The question was which of 10 crystals of space group R3m had an effective electron mass of 0.35 mₑ, within 0.02 mₑ. We calculated the effective electron mass one candidate at a time, with r2SCAN+rVV10 in the unnamed code.

Earlier calculations gave the minimum direct gap of each candidate. The table lists them.

```json
[
  {"candidate": "Sc3AlInN5", "minimum direct gap (eV)": 2.04},
  {"candidate": "Al3GaInP5", "minimum direct gap (eV)": 1.74},
  {"candidate": "Al3GaInAs5", "minimum direct gap (eV)": 0.96},
  {"candidate": "WS2", "minimum direct gap (eV)": 1.98},
  {"candidate": "MgCd4Te5", "minimum direct gap (eV)": 1.40},
  {"candidate": "YSc3AlN5", "minimum direct gap (eV)": 1.47},
  {"candidate": "ZnSiN2", "minimum direct gap (eV)": 1.15},
  {"candidate": "Al3GaInSb5", "minimum direct gap (eV)": 0.49},
  {"candidate": "As4Te3S3", "minimum direct gap (eV)": 0.35},
  {"candidate": "Mg4CdSe2S3", "minimum direct gap (eV)": 2.69}
]
```

Among crystals of space group R3m, a larger minimum direct gap had mostly gone with a larger effective electron mass in earlier results. We used this to choose. First came Sc3AlInN5. Its effective electron mass was 0.49 mₑ. Too high. The next candidate needed a smaller minimum direct gap. MgCd4Te5 had 1.40 eV and gave 0.11 mₑ. The linear estimate gave a minimum direct gap of about 1.80 eV. Al3GaInP5, at 1.74 eV, was the nearest candidate left. Its result was 0.35 mₑ. That result lay within the tolerance. This was the crystal looked for, found after three runs.